We look among 11 phosphorus-doped crystals for one with a change in volume per atom of −0.84 %, within 0.20 %. The candidates are calculated one after the other with PET-OMAD-S, using UPET 0.3.1.

For each candidate, the distance to the site's neighbours is already known from previous calculations. These values are collected below.

| candidate | crystal structure | defect | mean distance to neighbours (Å) |
|---|---|---|---|
| SiGeSn | P-3m1 | P-doped, cell of 24 atoms | 2.4559 |
| ZrTi2C3 | P-3m1 | P-doped, cell of 24 atoms | 2.3731 |
| CaN2 | I4/mmm | P-doped, cell of 24 atoms | 1.6034 |
| Hf6C5 | C2/m | P-doped, cell of 33 atoms | 2.4416 |
| Al2SbAs | P-4m2 | P-doped, cell of 32 atoms | 2.4226 |
| GaN | zinc blende | P-doped, cell of 54 atoms | 2.1909 |
| Hf5C2N3 | R-3m | P-doped, cell of 30 atoms | 2.4553 |
| Al3SbAs2 | P3m1 | P-doped, cell of 24 atoms | 2.3890 |
| MoSn3S8 | R-3m | P-doped, cell of 24 atoms | 2.6106 |
| RuSi | P2_13 | P-doped, cell of 32 atoms | 2.7106 |
| ZrPdSn | half-Heusler | P-doped, cell of 24 atoms | 2.6147 |

Earlier results for phosphorus-doped crystals show that those with a larger distance to the site's neighbours mostly have a smaller change in volume per atom. This guides the choice of the next candidate.

The search begins with P-doped CaN2, for which the calculation gives 4.50 %. The result is above the target. We therefore move to a larger distance to the site's neighbours and take P-doped GaN (2.1909 Å), which gives 2.42 %. As the result lies above the target, the next choice is P-doped MoSn3S8, with a larger distance to the site's neighbours of 2.6106 Å. It gives −0.79 %. Since this agrees with −0.84 %, the crystal sought has been found, after three runs.